**Searching strontium-doped crystals for a target change in volume per atom**

Which of these 14 strontium-doped crystals has a change in volume per atom of 1.6 %, within 0.2 %? I calculated the change in volume per atom with r2SCAN in the unnamed code, one candidate at a time.

Earlier calculations already give the distance to the site's neighbours for all candidates. Here they are:

| candidate | crystal structure | defect | mean distance to neighbours (Å) |
|---|---|---|---|
| RbIn2Au4 | I4/mcm | Sr-doped, cell of 28 atoms | 3.326 |
| ScPdSb | half-Heusler | Sr-doped, cell of 24 atoms | 2.905 |
| BaYAgTe3 | Cmcm | Sr-doped, cell of 36 atoms | 3.667 |
| CaCu2O3 | Pmmn | Sr-doped, cell of 48 atoms | 2.530 |
| LaN3O6 | R3m | Sr-doped, cell of 50 atoms | 2.658 |
| Ba5Ga5Sn | P-6m2 | Sr-doped, cell of 33 atoms | 3.546 |
| YTaO4 | P2/c | Sr-doped, cell of 24 atoms | 2.509 |
| LiLa2FeO6 | R-3 | Sr-doped, cell of 40 atoms | 2.679 |
| CaAl2O4 | P2_1/m | Sr-doped, cell of 28 atoms | 2.493 |
| Y3Sc2InN6 | P3m1 | Sr-doped, cell of 36 atoms | 2.529 |
| K2Na3Br5 | I4/mmm | Sr-doped, cell of 50 atoms | 3.039 |
| BaCaTi2O6 | Amm2 | Sr-doped, cell of 40 atoms | 2.791 |
| Y3TaO7 | Cmcm | Sr-doped, cell of 44 atoms | 2.603 |
| CaSi2 | R-3m | Sr-doped, cell of 24 atoms | 3.133 |

Among strontium-doped crystals, a larger distance to the site's neighbours has mostly gone with a smaller change in volume per atom in earlier results, so I let that guide which candidate to try.

First candidate: Sr-doped BaYAgTe3, with -0.8 %. That is too low, so next is a crystal with a smaller distance to the site's neighbours: Sr-doped K2Na3Br5, with 3.039 Å. It gives 1.7 %. That is close enough to 1.6 %, so the search ends with this crystal.